Which of 14 crystals of space group Pm that contain selenium has a formation energy of -0.663 eV/atom, within 0.020 eV/atom? To answer this, the formation energy is calculated for one candidate at a time with r2SCAN+D3(BJ) in GPAW 26.7.0.

For each candidate, the volume per atom is already known from previous calculations and is tabulated below.

| candidate | volume per atom (Å³) |
|---|---|
| Mo2TeSe2S | 20.92 |
| Nb2W2Se7S | 20.90 |
| Sn2TeSe2S | 27.12 |
| HfTiSn2Se3S5 | 23.29 |
| NbWSe2S2 | 19.95 |
| Ga4TeSe3 | 26.07 |
| Ga8Te3Se3S2 | 26.00 |
| HfPtTeSe3 | 24.10 |
| GeSnSe3S | 23.62 |
| Ti2Te3Se3 | 24.17 |
| GaIn3Se4 | 28.02 |
| Ga4Te3Se | 28.88 |
| Al6Ga2Te3Se5 | 27.20 |
| Ti2Te5Se | 25.77 |

Earlier results for crystals of space group Pm that contain selenium show that those with a larger volume per atom mostly have a higher formation energy. This trend, which holds for crystals of space group Pm that contain selenium, guides the choice of candidates.

The first candidate is Ga4TeSe3, with a formation energy of -0.607 eV/atom.

The value is too high. A crystal with a smaller volume per atom is taken next, Ti2Te5Se (25.77 Å³), and gives -0.644 eV/atom.

This is the crystal sought, as its value is close enough to -0.663 eV/atom.